The question is which of 11 crystals that contain carbon has a density of 5.927 g/cm³, within 0.200 g/cm³. To answer it, the density is calculated with PBE in VASP, one candidate after the other. The candidates and their known values of the mean atomic mass are given below.

```
candidate	structure	mean atomic mass (u)
LiC2	Cmmm	10.32
WC3	P6mm	54.97
Y2MgC2	R-3m	45.23
HfC4	I4/mmm	45.31
AlC	wurtzite	19.50
Sn3C5	P6/mmm	52.02
Nb3WC4	P1	63.83
CO2	P4/nmm	14.67
SrTiC	P4/mmm	49.17
Ti4C	P6/mmm	40.70
Si2C	Fmmm	22.73
```

Within crystals that contain carbon, those with a higher mean atomic mass have mostly shown a higher density in earlier results, and this guides the search. For Y2MgC2, the first candidate, the calculated density is 3.993 g/cm³. The result lies below the target. The next candidate therefore has a higher mean atomic mass: WC3, at 54.97 u, which gives 7.153 g/cm³. A linear estimate based on the last two results points to a mean atomic mass of about 51.19 u, and Sn3C5, the nearest remaining candidate at 52.02 u, yields 5.832 g/cm³. The result is close enough to 5.927 g/cm³, so this crystal is the one the search was looking for.